**Which of the crystals that contain indium comes closest to the wanted mean nearest-neighbour distance**

Which of 15 crystals that contain indium has a mean nearest-neighbour distance of 2.214 Å, within 0.040 Å? The mean nearest-neighbour distance is calculated with r2SCAN+D3(BJ) in the unnamed code, one candidate at a time.

For all candidates, the mean atomic mass is known in advance. The values are as follows.

```json
[
  {"candidate": "AlGa3In2N6 (C2/m)", "mean atomic mass (u)": 46},
  {"candidate": "InCuSn2 (P-6m2)", "mean atomic mass (u)": 104},
  {"candidate": "YScInN3 (P3m1)", "mean atomic mass (u)": 48},
  {"candidate": "Al2GaInN4 (I-4)", "mean atomic mass (u)": 37},
  {"candidate": "AlIn3Se4 (P1)", "mean atomic mass (u)": 86},
  {"candidate": "AlGa4InP6 (R3)", "mean atomic mass (u)": 51},
  {"candidate": "AlInCu2S4 (P-3m1)", "mean atomic mass (u)": 50},
  {"candidate": "AlInBiAs (R3m)", "mean atomic mass (u)": 106},
  {"candidate": "In2TeSe (Cm)", "mean atomic mass (u)": 109},
  {"candidate": "AlInO3 (R-3c)", "mean atomic mass (u)": 38},
  {"candidate": "In4CuAg (I422)", "mean atomic mass (u)": 105},
  {"candidate": "In2CdSiO6 (P-6m2)", "mean atomic mass (u)": 47},
  {"candidate": "InBiTe3 (R3m)", "mean atomic mass (u)": 141},
  {"candidate": "Ti2In (P6_3/mmc)", "mean atomic mass (u)": 70},
  {"candidate": "Y3InO6 (Pc)", "mean atomic mass (u)": 48}
]
```

Among crystals that contain indium, a higher mean atomic mass has mostly gone with a larger mean nearest-neighbour distance in earlier results. The choice of candidates follows this.

1. The search starts with In4CuAg, which gives 2.811 Å.
2. Since the value is too high, the search moves to a lower mean atomic mass. AlGa4InP6, with 51 u, gives 2.366 Å.
3. To bring the value down, a candidate with a lower mean atomic mass is taken: Al2GaInN4, at 37 u. The result is 1.927 Å.
4. A straight line through the two most recent points reaches the target at a mean atomic mass of roughly 46 u. The nearest candidate left is AlGa3In2N6, at 46 u, and its result is 2.097 Å.
5. A straight line through the last two results puts the target at a mean atomic mass of about 52 u. Of the remaining candidates, AlInCu2S4 is nearest, with 50 u. It gives 2.215 Å.

The search is complete. This crystal is the one that was looked for.